## Finding the biaxial strain in the (100) plane that gives NbTe4 (P4/mcc) a chosen strain normal to the plane

Using PBEsol in Quantum ESPRESSO 7.5, we search for the biaxial strain in the (100) plane at which the strain normal to the plane of NbTe4 (P4/mcc) comes to -0.559 %, allowing a deviation of 0.080 %. Our calculations admit no settings other than -1.5, -0.75, +0.75 and +1.5 %.

We start the search at -0.75 %, which gives 0.523 %. The value so far is too high. Since a crystal that is stretched in a plane usually gets thinner across it, the next run moves to +1.5 %, which gives -0.910 %. A straight line through the two latest runs meets the target near +0.95 %. The closest setting on offer is +0.75 %. It returns -0.556 %. With this value inside the tolerance, the search stops. It takes three runs in all.